We want the pressure at which Ti2NbMoN4 (P4/mmm) has a density of 7.223 g/cm³, give or take 0.009 g/cm³. The runs below use PBEsol in VASP. Only the following settings are available for the runs: 0, 2, 4, 6 and 8 GPa.

Starting at 2 GPa, the run gives 7.273 g/cm³. The value so far is too high. Since pressure raises the density, the next setting to try is 0 GPa, and that gives 7.228 g/cm³. That is within the tolerance, so the search stops here.